Here we search for the pressure at which the change in volume per atom of RbHgBr3 (cubic perovskite) equals -10.47 % to within 0.40 %, using r2SCAN in GPAW. Calculations are only available at the following settings: 1, 2, 3 and 4 GPa.

The starting point is 2 GPa, with a result of -5.91 %. The value is too high. With a single run we cannot yet tell the direction, so the next run is at 4 GPa, which gives -10.25 %. That is within the tolerance, so the search stops here.